This section asks one question. What strain along [100] under uniaxial stress gives Ge4PbO9 (C2) a band gap of 4.275 eV, within 0.006 eV? Runs with r2SCAN in VASP settle it. The calculations can be done at 0, +1.2, +2.4 and +3.6 % only.

The search begins at +3.6 %, with a result of 4.229 eV.

The search started from an extreme setting. That run gave a value that was too low. All remaining settings therefore lie on one side. The next choice was +2.4 %, which gave 4.272 eV. This meets the target of 4.275 eV within the tolerance. The search ends after two runs.